Which of 8 crystals that contain oxygen has an electronic permittivity of 5.882, to within 0.200? We calculate the electronic permittivity with PBE in Quantum ESPRESSO 7.5, one candidate at a time. The atomic positions and cell shapes come from an earlier relaxation with PBEsol.

Earlier calculations give the following values of minimum direct gap for the candidates.

| candidate | minimum direct gap (eV) |
|---|---|
| CaTiO3 (cubic perovskite) | 2.43 |
| AlInO3 (P6_3/mmc) | 2.69 |
| AlAsO4 (I-4) | 4.51 |
| HfO2 (P4_2/mnm) | 4.06 |
| SnSiO4 (F-43m) | 3.00 |
| ZrHfO4 (P-4m2) | 4.41 |
| BaTiO3 (cubic perovskite) | 1.98 |
| HfSiO4 (F-43m) | 4.77 |

Earlier results for crystals that contain oxygen show that those with a larger minimum direct gap mostly have a lower electronic permittivity. We use this to guide the choice.

First we calculate SnSiO4 and find 2.229.

Too low, then, and so the next candidate should have a smaller minimum direct gap. We take BaTiO3 (1.98 eV) and find 6.574.

A straight line through the last two results puts the target at a minimum direct gap of about 2.14 eV. Among the crystals left, CaTiO3 comes nearest, with 2.43 eV, and it gives 6.144.

The last two results, joined by a straight line, reach the target at a minimum direct gap of roughly 2.70 eV. AlInO3, with 2.69 eV, is the nearest candidate left, and its result is 3.943.

The search stops here without finding the crystal. The rule we followed, together with what we have computed, points to a minimum direct gap between 2.43 eV and 2.69 eV, but no candidate left to try has a value there. Of the crystals examined, CaTiO3 came nearest, with 6.144.